## The biaxial strain in the (100) plane at which W2Se3S (C2/m) reaches a target density

The aim is to find the biaxial strain in the (100) plane at which the density of W2Se3S (C2/m) reaches 8.59 g/cm³, to within 0.02 g/cm³. The density is calculated with r2SCAN+D3(BJ) in VASP. Calculations are available only at the following settings: 0, +1, +2 and +3 %.

At 0 %, the first run yields 8.85 g/cm³. As the result to date is too high, and because stretching a crystal usually lowers its density, the search moves to +1 %. This gives 8.71 g/cm³.

The last two runs, joined by a straight line, point to about +1.9 %. The nearest setting that can be used is +2 %, giving 8.58 g/cm³. This is within the tolerance, and the search ends after three runs.